Searching films with (11-20) faces for a target ionisation energy

This search asks which of 8 films with (11-20) faces reaches an ionisation energy of 4.771 eV, within 0.050 eV. The ionisation energy is computed for a single candidate at each step, with rev-vdW-DF2 in CP2K 2026.2. We took structures that had already been relaxed with PBEsol.

Here is the band gap of each candidate, as found in earlier calculations.

| candidate | crystal structure | film | band gap (eV) |
|---|---|---|---|
| Al2SbAs(11-20) | P3m1 | 8.4 Å | 1.325 |
| NaTaO3(11-20) | R3c | 5.5 Å | 3.904 |
| Zn3CdHgS5(11-20) | R3m | 5.9 Å | 1.787 |
| Al3InSb3As(11-20) | R3m | 8.7 Å | 0.506 |
| Ga3AlN4(11-20) | P3m1 | 4.7 Å | 1.385 |
| MgSnN2(11-20) | P3m1 | 3.4 Å | 1.288 |
| CaScTlN2(11-20) | R3m | 6.8 Å | 1.259 |
| SiGe3Sn2(11-20) | P3m1 | 8.4 Å, H-capped | 0.969 |

For films with (11-20) faces, earlier results suggest a simple guide: a larger band gap usually comes with a higher ionisation energy.

First up is Ga3AlN4(11-20). Its ionisation energy is 5.744 eV. We need to come down, so we try a smaller band gap: Al3InSb3As(11-20) at 0.506 eV, which gives 4.749 eV. That meets the target of 4.771 eV, and this crystal is the one we were after.